Heat capacity at 300 K as a selection criterion for crystals that contain carbon

The 11 crystals that contain carbon considered here are calculated one at a time with PET-OMAD-S in UPET 0.3.1, until one gives a heat capacity at 300 K of 18.7 J/(K·mol of atoms) within 0.2 J/(K·mol of atoms). The candidates and their known mean atomic masses are listed here.

```
candidate	structure	mean atomic mass (u)
TaC	zinc blende	96.5
SiC	zinc blende	20.0
Hf3TiC4	Pm-3m	78.9
GeC	zinc blende	42.3
TiTa3C4	P4/mmm	79.8
SnC	zinc blende	65.4
Si3C5	P-43m	18.0
ZrTi2C3	Immm	37.2
ZrTiC2	P4/mmm	40.8
TiVC2	P4/mmm	30.7
Y3PbC	Pm-3m	97.2
```

In earlier results for crystals that contain carbon, those with a higher mean atomic mass have mostly shown a higher heat capacity at 300 K. The search makes use of this. The first candidate is Y3PbC, with a heat capacity at 300 K of 23.2 J/(K·mol of atoms). The value lies above the target, so GeC, whose mean atomic mass of 42.3 u is lower, is calculated next, giving 16.6 J/(K·mol of atoms). Drawing a straight line through the two latest results gives a mean atomic mass of roughly 59.8 u. SnC, with 65.4 u, is nearest among those remaining and returns 18.6 J/(K·mol of atoms). That result is within the tolerance, and this crystal is therefore the one sought.